Ti2TaNbCo8 (R3m): setting the lattice parameter a by pressure

Using SIESTA with PBE, we look for the pressure at which the lattice parameter a of Ti2TaNbCo8 (R3m) comes to 4.700 Å, to within 0.002 Å. Runs are possible only at 0, 2.5, 5 and 7.5 GPa.

At 0 GPa, the first run gives 4.731 Å. Next is 5 GPa, chosen because pressure usually shortens the lattice parameters and the value so far is too high. It gives 4.699 Å. This falls within the tolerance, so the search for 4.700 Å ends with two runs. Exactly 4.700 Å would correspond, by interpolation, to about 4.84 GPa.